Here the pressure is varied until the density of Sr2Hf2TeO5 (I422) lies within 0.02 g/cm³ of 7.77 g/cm³. Every run uses PET-MAD-S 1.6 and the program UPET 0.3.1. Only the settings 0, 2, 4 and 6 GPa can be computed. Intermediate values are not available.

Starting at 0 GPa, the result is 7.42 g/cm³. As the current value is too low and pressure raises the density, the search moves to 4 GPa. This gives 7.67 g/cm³. A linear estimate from the last two runs puts the target at roughly 5.6 GPa. The nearest setting we can use is 6 GPa, and there the result is 7.78 g/cm³. This meets the target of 7.77 g/cm³ within the tolerance, and the search ends after three runs.